Which of these 9 films that contain germanium has an electron affinity of 3.674 eV, to within 0.020 eV? To find out, we calculate the electron affinity for one candidate at a time, using PBE in SIESTA. The crystal structures used here were relaxed beforehand with a different method, LDA.

The table below lists the band gap of each candidate, known from earlier calculations.

```
candidate          crystal structure             film  band gap (eV)
Si3Ge(11-20)                    P3m1  3.8 Å, H-capped          3.008
SiGeSnN4(010)                 P2_1/m            6.2 Å          0.710
GeSn(11-20)                     R-3m  8.5 Å, H-capped          0.697
Si2GeSnC2(11-20)                P3m1            3.5 Å          0.579
Ge3C(11-20)                      R3m            3.6 Å          0.496
Ti2Ni2SiGe(100)               Pmn2_1            3.6 Å          0.174
Ga2GeTe(11-20)                   R3m            4.2 Å          1.226
Si2Ge5C(11-20)                  P3m1            3.8 Å          0.475
Ge2SnTe2Se(11-20)               P3m1            8.3 Å          0.638
```

Earlier calculations on films that contain germanium show a trend that guides our choice: crystals of this kind with a larger band gap mostly have a smaller electron affinity.

We start with Si2Ge5C(11-20), whose electron affinity comes out as 4.164 eV.

Since the value exceeds the target, the next candidate should have a larger band gap. The calculation for Ga2GeTe(11-20), whose band gap is 1.226 eV, gives 3.674 eV.

That is within the tolerance, which means we have found the crystal we wanted.